We looked for the share of Cd replaced by Zn at which the volume per atom of CdO (rock salt) comes to 10.3 Å³, allowing a tolerance of 0.2 Å³. Each run used PBE in Quantum ESPRESSO. Calculations are available only at the following settings: 0, 25, 50, 75 and 100 %.

A first calculation at 0 % yields 13.5 Å³. The first run sat at one end of the available settings and its value came out too high. That leaves only the settings on one side, so the next run uses 50 %, which gives 12.0 Å³. That moved toward the target without reaching it. Going further, to 75 %, gives 11.2 Å³. Still short of the target, though in the right direction. A run further along, at 100 %, yields 10.2 Å³. This is within the tolerance of the target, so the search stops here after four runs. An interpolation between the runs puts the point where the value equals 10.3 Å³ at about 97.5 %.